Transverse speed of sound screening across crystals that contain tellurium

The aim is to find, among 12 crystals that contain tellurium, one with a transverse speed of sound of 1.1 km/s (tolerance 0.1 km/s). Each candidate is calculated in turn with SevenNet-l3i5 in SevenNet. Known beforehand for each candidate is its mean atomic mass:

| candidate | mean atomic mass (u) |
|---|---|
| SrZrAg2Te4 (Cmm2) | 113.12 |
| TaTeF2 (P4/mmm) | 86.64 |
| SnTe2 (Fd-3m) | 124.64 |
| Cd2TeS (P4/mmm) | 96.12 |
| GaHgSbTe (R3m) | 129.92 |
| CdCu2GeTe4 (Ama2) | 102.82 |
| Bi8TeSe3O8 (C2/m) | 108.22 |
| ZnTe (wurtzite) | 96.49 |
| WTeO6 (P4mm) | 50.93 |
| Mg3CdCu2Te6 (Pm) | 89.83 |
| CdCu2SnTe4 (Ama2) | 108.58 |
| LaTeO (Cmce) | 94.17 |

The choice is guided by earlier results for crystals that contain tellurium, where a higher mean atomic mass mostly came with a lower transverse speed of sound.

The first run, for Bi8TeSe3O8, gives 1.7 km/s. That is above target. Next is SnTe2, with a higher mean atomic mass of 124.64 u. Result: 1.0 km/s. That is close enough to 1.1 km/s to be within the tolerance, so this crystal is the one sought.